The question is at which strain along [0001] under uniaxial stress the transverse strain of Si5Ge4C (R3m) reaches 0.19 %, within 0.04 %. Calculations with PBEsol in SIESTA are used to answer it. No settings other than -2, -1, +1 and +2 % could be computed in this series.

A first calculation was made at +1 %. It gave -0.19 %.

Given that a crystal that is stretched in one direction usually shrinks across it, a value that is too low indicates on which side the next setting should lie. Accordingly, -1 % was chosen and gave 0.20 %. This result falls within the accepted tolerance around the target of 0.19 %. No further setting was tested.